**Screening crystals that contain oxygen for a target band gap**

This search looks among 9 crystals that contain oxygen for one with a band gap of 3.4 eV, within 0.1 eV. Candidates are calculated one by one with G0W0@PBE in VASP. Relaxation of the structures was done earlier, with PBE. All candidates have a known mean atomic mass. The table gives these values.

| candidate | structure | mean atomic mass (u) |
|---|---|---|
| MgGeO3 | R32 | 28.99 |
| SrTiO3 | I4/mcm | 36.70 |
| HfAl2CdO6 | P-3m1 | 44.09 |
| KAuSeO6 | P312 | 45.67 |
| GeO2 | P4_12_12 | 34.88 |
| ZrHf3O8 | P4/mmm | 62.89 |
| YAlO3 | cubic perovskite | 32.78 |
| NaBiO2 | P4mm | 65.99 |
| AlIn3O6 | R3 | 46.74 |

Among crystals that contain oxygen, a higher mean atomic mass mostly goes with a smaller band gap. This follows from earlier results and guides the search.

YAlO3 is the first candidate. It gives 4.5 eV. Since the value is too high, we move to a higher mean atomic mass. The candidate is HfAl2CdO6 (44.09 u), which gives 3.3 eV. This is the crystal we were looking for. No more candidates are needed.